# Identifying, among crystals that contain arsenic, a crystal with the required elastic constant C33

The question is which of 12 crystals that contain arsenic has an elastic constant C33 of 98 GPa, to within 5 GPa. The elastic constant C33 is calculated for one candidate at a time with UPET at the PET-OMat-S level. The table below lists the volume per atom of each candidate, taken from calculations carried out previously.

| candidate | structure | volume per atom (Å³) |
|---|---|---|
| Ga2InAsP2 | I-4m2 | 23.643 |
| Ga3AsPN | P3m1 | 18.619 |
| Na2MnCoAs2 | P-4m2 | 18.296 |
| Ga4As3 | R-3m | 19.994 |
| ZrHfAlAsTe2 | P-4m2 | 21.870 |
| Ga4InSb3As2 | R3m | 28.704 |
| Fe2Cu2SbAs | P4mm | 14.893 |
| Ti2AlAs3 | P-6m2 | 18.125 |
| KSnAsCl2 | P-6m2 | 33.652 |
| ZnSiAsP | R3m | 21.007 |
| ThAsTe | P4/nmm | 27.591 |
| Al2B2AsN3 | P3m1 | 10.449 |

Which candidate to try is decided with reference to crystals that contain arsenic, for which earlier work shows that a larger volume per atom is mostly accompanied by a lower elastic constant C33.

1. We begin with Ti2AlAs3, which gives 157 GPa.
2. As the result exceeds the target, the next candidate should have a larger volume per atom. ZnSiAsP, with 21.007 Å³, yields 140 GPa.
3. Of the candidates not yet calculated, ThAsTe, with a volume per atom of 27.591 Å³, lies nearest to the linear estimate of 28.127 Å³. It gives 112 GPa.
4. The two most recent results, taken as lying on a straight line, indicate a volume per atom of approximately 30.883 Å³. Ga4InSb3As2, with 28.704 Å³, is closest to this and yields 98 GPa.

The result agrees with the target of 98 GPa to within the tolerance, so this crystal is the one required.